We looked for a crystal among 13 films that contain silicon whose work function is 5.04 eV, with a tolerance of 0.06 eV. Each candidate was calculated in turn with PBEsol in VASP. We start from the mean nearest-neighbour distances of the candidates, which were calculated before:

| candidate | crystal structure | film | mean nearest-neighbour distance (Å) |
|---|---|---|---|
| CoNiSi4(100) | P4/nmm | 5.6 Å | 2.289 |
| Ti5Si2Ge8(010) | – | 11 Å, Si at the surface | 2.586 |
| Ru2Si(001) | Pnma | 7.4 Å | 2.421 |
| ScHfSi(10-10) | P6_3/mmc | 16.1 Å | 2.748 |
| TiWSi2Ge2(100) | C2 | 4.2 Å | 2.569 |
| NiSi2(110) | fluorite | 5.7 Å | 2.316 |
| Hf2PtSi3(100) | – | 10 Å, Pt at the surface | 2.508 |
| CaMgSi(010) | Pnma | 4.4 Å | 2.712 |
| CoNi3Si2(010) | P2_1/m | 3.7 Å | 2.310 |
| Ti2SiGe3(100) | C2 | 6.4 Å | 2.564 |
| HfVNiSi2(100) | I-4m2 | 5.6 Å | 2.404 |
| TiNbSi4(0001) | – | 9 Å, Ti at the surface | 2.562 |
| Ti2Si3Ge(100) | C2 | 6.3 Å | 2.538 |

Among films that contain silicon, earlier results show that a smaller work function is mostly found where the mean nearest-neighbour distance is larger. This guided our choice.

We started with Ti5Si2Ge8(010), which gives 4.65 eV. This is lower than we want, so we went to Hf2PtSi3(100), whose mean nearest-neighbour distance of 2.508 Å is smaller. We get 4.91 eV. The linear estimate from the last two results is a mean nearest-neighbour distance of about 2.469 Å. We chose Ru2Si(001), the nearest of those left at 2.421 Å, and got 4.72 eV. Against our rule of thumb, Ru2Si(001) ends up further from the target. This shows that the mean nearest-neighbour distance is not the only thing that counts, so we continued the search. Since the value is too low, we try NiSi2(110), which has a smaller mean nearest-neighbour distance (2.316 Å). It gives 5.06 eV. That is close enough, so this is the one.